## Locating a specified density among crystals that contain niobium

One candidate at a time, SevenNet-0 calculations in SevenNet 0.13.0 give the density of 10 crystals that contain niobium, until one reaches 5.5 g/cm³ within 0.2 g/cm³. Each candidate's mean atomic mass is available in advance and appears in the table below.

| candidate | structure | mean atomic mass (u) |
|---|---|---|
| TaNbMo2 | Heusler | 116 |
| NaLiNb2O6 | R32 | 31 |
| Nb3SbO10 | Cm | 40 |
| TaNb5N6 | P-6m2 | 61 |
| NbSi7C8 | P3m1 | 24 |
| K2TaNbO6 | Fm-3m | 45 |
| ScNb2VB4 | Amm2 | 41 |
| Na2TaNbO6 | Amm2 | 42 |
| TiNbC2 | P4/mmm | 41 |
| TaNbV4 | F-43m | 80 |

Earlier results for crystals that contain niobium show that those with a higher mean atomic mass mostly have a higher density. The search uses this to choose the next candidate.

The search starts with TaNbMo2, which gives 11.4 g/cm³. Too high. The next candidate, TaNb5N6, has a lower mean atomic mass of 61 u and gives 9.3 g/cm³. To lower the result, the search moves to a lower mean atomic mass, choosing NbSi7C8 (24 u). Its result is 3.7 g/cm³. Linear estimate from the last two results: a mean atomic mass of about 36 u. Nearest candidate left: Nb3SbO10, with 40 u, giving 4.5 g/cm³. To raise the result, the search moves to a higher mean atomic mass, choosing K2TaNbO6 (45 u). Its result is 5.6 g/cm³. The target is met by K2TaNbO6, at 5.6 g/cm³, after five runs.